Exercise: the density of CdSn5O6 (Pmm2) as a function of the biaxial strain in the (001) plane

Problem: at which biaxial strain in the (001) plane does the density of CdSn5O6 (Pmm2) reach 7.155 g/cm³, within 0.020 g/cm³? We answer this with LDA calculations in SIESTA. Calculations are available only at the following settings: -4.5, -3, -1.5 and 0 %.

A first calculation at 0 % returns 6.692 g/cm³. Recall that stretching a crystal usually lowers its density. The value so far being too low, the next run takes -3 %, and the result is 6.994 g/cm³.

Next, a straight line through the two latest points suggests about -4.6 %. The nearest available choice, -4.5 %, yields 7.148 g/cm³. With this result inside the tolerance, the search ends after three runs.